Target: a formation energy of −3.2623 eV/atom within 0.1000 eV/atom, among 14 crystals that contain zirconium. Each candidate is calculated in turn with PBE in VASP 6.6.1.

Candidates and their known mean atomic mass:

```
candidate,structure,mean atomic mass (u)
Zr2HfSiO8,Cmmm,43.08
Lu2ZrCoO6,Fm-3m,59.61
Zr2WSnS8,C2/m,61.79
Zr2GeSn,P3m1,93.45
ZrAlN,P31m,44.07
ZrCo3P2,P6/mmm,55.00
Zr3TiO8,Amm2,37.46
Ba3Zr2O7,I4/mmm,58.87
CaSc2ZrO6,R3,31.72
ZrTiSe4,Cmmm,75.83
ZrHfGe2O8,Cm,45.25
Zr2TiS6,P-3m1,46.96
Zr2TiSe6,P-3m1,78.24
ZrHfGeO6,P3m1,48.70
```

For crystals that contain zirconium, earlier results link a higher mean atomic mass mostly to a higher formation energy. The choice of candidates follows this.

For Lu2ZrCoO6, the first candidate, formation energy is −2.3845 eV/atom. Above the target, so a lower mean atomic mass is tried next. Zr2TiS6, at 46.96 u, gives −1.1503 eV/atom. Contrary to the rule of thumb, Zr2TiS6 moved the result away from the target. Something besides mean atomic mass matters here. The search goes on. To lower the result, we select CaSc2ZrO6, with a lower mean atomic mass of 31.72 u. Its value is −3.4071 eV/atom. A straight line through the last two results puts the target at a mean atomic mass of about 32.70 u. Nearest among those left is Zr3TiO8 (37.46 u), giving −3.2723 eV/atom. Match found after four runs: this crystal meets −3.2623 eV/atom within tolerance.